The question here is at which biaxial strain in the (100) plane the volume per atom of ZrO2 (P2_1/c) reaches 11.63 Å³, within 0.02 Å³. We answer it with rigid-ion Morse calculations in LAMMPS 22 Jul 2025. Only the settings -1.6, -0.8, 0, +0.8 and +1.6 % were available for the runs.

The first run, at 0 %, gives 11.80 Å³.

With the value too high, the choice of the next setting follows from the fact that stretching a crystal usually gives it more volume. Accordingly, −1.6 % is tried next, and it yields 11.55 Å³.

Drawing a straight line through the two most recent points gives roughly −1.09 % for the target. The closest setting we can use is −0.8 %, and it yields 11.67 Å³.

Since the settings −1.6 % and −0.8 % are neighbours and their results bracket the target of 11.63 Å³ without either falling within the tolerance, no available setting satisfies the requirement. The closest is −0.8 %, which gives 11.67 Å³. A straight-line estimate puts the target at about −1.07 %.

The complete set of runs, in order of execution, is given in the table that follows.

```
strain (%)	volume per atom (Å³)
0	11.80
-1.6	11.55
-0.8	11.67
```